The question addressed here is at which biaxial strain in the (001) plane the mean nearest-neighbour distance of Si7Sn (Amm2) reaches 2.4158 Å, within 0.0010 Å, and it is answered by GFN1-xTB calculations in tblite. Calculations are available only at -2, -1, 0, +1 and +2 %, so the answer can be given only in terms of these settings.

Starting at 0 %, the first run returns 2.4274 Å. The present value is too high. Given that stretching a crystal usually moves its atoms apart, the appropriate step is towards -2 %, and the run at that setting returned 2.4130 Å. The results at -2 % and 0 % bracket the target, and the next run accordingly uses -1 %, which lies between them. It yields 2.4201 Å. At this point the search stops without success. The results for -2 % and -1 % enclose the target of 2.4158 Å, yet these neighbouring settings both miss the tolerance. Of the two, -2 % comes closest with 2.4130 Å, and a linear estimate between them puts the target at approximately -1.6 %.